Search over biaxial strain in the (001) plane for a prescribed density of CoNi3Si2Ge2 (Pm)

The aim here is to find the biaxial strain in the (001) plane for which CoNi3Si2Ge2 (Pm) has a density of 7.05 g/cm³, to within 0.01 g/cm³. Calculations were carried out with UPET at the PET-OMat-S level. Runs are available at 0, +0.75, +1.5 and +2.25 % and at no other settings.

A calculation at 0 % gives a value of 7.10 g/cm³. Because stretching a crystal usually lowers its density, a result that is too high points towards +0.75 %. The calculation at that setting gives 7.05 g/cm³. As this falls within the tolerance, the search stops, having taken two runs in total.